The question for Cu3Au (Cu3Au type) is at which shear strain between [110] and [001] its mean nearest-neighbour distance reaches 2.6174 Å, within 0.0010 Å. We answer it with PBEsol calculations in GPAW 26.7.0. The settings available for runs are 0, +0.75, +1.5 and +2.25 %, and only those.

We start at 0 % and get 2.6383 Å. Run one was already at the end of the range, and the value was too high. That leaves one direction to go, so the next run used +0.75 %. Result: 2.6313 Å.

The straight line through the two most recent runs hits the target around +2.24 %. At +2.25 %, the nearest available setting, we get 2.6174 Å. Good enough: it is inside the tolerance band around 2.6174 Å, so no further runs are needed.